### Which of the crystals of three elements has the effective hole mass we want

Which of these 14 crystals of three elements has an effective hole mass of 0.645 mₑ, within 0.030 mₑ? We find out by running PBE+D3 in VASP 6.6.1 on one candidate at a time. We take the crystal structures as relaxed beforehand with PBE+D3(BJ), and compute everything here on top of them. Here is the minimum direct gap for each candidate, taken from earlier calculations.

```
candidate,structure,minimum direct gap (eV)
GaInS2,P6_3mc,1.00
MgSbSe3,R-3,1.08
In3Se2S,Cm,0.47
In6Se5S,Cm,0.38
GaIn3Se4,P3m1,0.35
SrIF,P4/nmm,4.38
SnSeS,P3m1,1.24
CdPbTe2,R3m,0.88
Sb4Te3S3,Cm,0.57
Al2SeS,P6_3mc,2.35
MgCdCl4,C2/m,4.10
Ga4SeS3,P3m1,1.33
Ga6Se5S,Cm,0.87
CaMg2I6,C2/m,3.46
```

Among crystals of three elements, a larger minimum direct gap mostly goes with a larger effective hole mass, judging by earlier results. That guides our choice here.

First up is GaIn3Se4. It comes out at 0.126 mₑ.

The result is below the target, so we go for a larger minimum direct gap. With Al2SeS, at 2.35 eV, we get 0.507 mₑ.

If we draw a straight line through the last two points, the target sits near a minimum direct gap of 3.07 eV. The closest remaining candidate is CaMg2I6, at 3.46 eV, and it gives 0.639 mₑ.

Here we find it: this is the crystal we are after.